## Finding the pressure that gives Li2AlAgN2 (Pmn2_1) the wanted density

At which pressure does the density of Li2AlAgN2 (Pmn2_1) come to 4.70 g/cm³, within 0.02 g/cm³? Calculations with PET-OMat-S in UPET 0.3.1 answer this. Calculations can be run only at the following settings: 0, 3, 6 and 12 GPa.

The first run, at 0 GPa, gives 4.57 g/cm³.

With the result too low, the choice of the next setting follows from the fact that pressure raises the density. Running 3 GPa gives 4.70 g/cm³.

This is within the tolerance, so the search ends here after two runs.